To identify which of 15 crystals that contain selenium reaches a maximum zone-centre phonon frequency without LO shift of 196.7 cm⁻¹, within 10.0 cm⁻¹, the candidates are calculated in turn with Stillinger-Weber in LAMMPS. The candidates are listed below together with their bulk modulus, taken from earlier calculations.

```
candidate,bulk modulus (GPa)
Cd3HgSe2S2 (P3m1),59
ZnHg3Se2S2 (Cm),64
CdHg4Te4Se (R3m),44
Cd4TeSeS2 (Cm),54
Zn4TeSeS2 (R3m),98
Zn5Te2Se2S (R3m),87
Zn3HgTe2Se2 (Pmm2),64
CdHg4Te4Se (I-4),44
Cd2HgTe2Se (I-4m2),46
Hg4TeSe2S (Pm),52
Zn6Te5Se (P3m1),59
Zn3Hg3Se2S4 (P3m1),74
CdHgSeS (Pmm2),58
Zn3Cd2Se4S (R3m),64
Cd4Hg2Se5S (P3m1),54
```

Among crystals that contain selenium, a higher maximum zone-centre phonon frequency without LO shift is mostly seen where the bulk modulus is higher, according to earlier results. This guides the selection. A maximum zone-centre phonon frequency without LO shift of 416.6 cm⁻¹ is obtained for the first candidate, Zn5Te2Se2S. This is too high, so a crystal with a lower bulk modulus is taken next: Cd2HgTe2Se, with 46 GPa. It gives 238.8 cm⁻¹. As the value is too high, CdHg4Te4Se (R3m) is calculated next, its bulk modulus being lower at 44 GPa. The result is 201.2 cm⁻¹. The target value of 196.7 cm⁻¹ is reached with this crystal, after three runs in total.